## Setting the density of AlAu2Sn (P-6m2) by varying the strain along [0001] under uniaxial stress

The task is to find the strain along [0001] under uniaxial stress at which AlAu2Sn (P-6m2) has a density of 10.541 g/cm³, to within 0.004 g/cm³. Each run uses PW91 in GPAW. Runs can only be done at -2.25, -1.5, -0.75 and 0 %. Nothing in between is available.

The search begins at -1.5 %, with a result of 10.566 g/cm³.

So far the result is too high. It is known that stretching a crystal usually lowers its density. This points to -0.75 % as the next setting, and it gives 10.538 g/cm³. With 10.538 g/cm³ at -0.75 %, the target is reached.